Tuning the mean nearest-neighbour distance of SiGeSn2 (P-4m2) through the biaxial strain in the (001) plane

Which biaxial strain in the (001) plane gives SiGeSn2 (P-4m2) a mean nearest-neighbour distance of 2.6381 Å? A result within 0.0010 Å counts as a hit. Runs are made with PBE+D3(BJ) in CP2K. The calculations can be done only at -1, -0.5, 0, +0.5 and +1 %.

The first setting tried is 0 %. It yields 2.6285 Å.

The result so far is too low. We know that stretching a crystal usually moves its atoms apart. So the next run uses +1 %. It gives 2.6385 Å.

The value lies within the tolerance. We stop after two runs.